Calculations with MACE-MPA-0 in MACE are used to locate the strain along [1-100] under uniaxial stress at which the density of MnCoRh6 (P-6m2) equals 11.132 g/cm³ to within 0.008 g/cm³. Runs are available only at -3.6, -2.4, -1.2 and 0 %.

A first calculation at 0 % yields 11.081 g/cm³. The last result is too low. Given that stretching a crystal usually lowers its density, the search continues with -2.4 %. The result there is 11.189 g/cm³. The last two results, joined by a straight line, point to about -1.1 %. We run the nearest available setting, -1.2 %, and obtain 11.137 g/cm³. The value falls inside the tolerance, and the search ends here.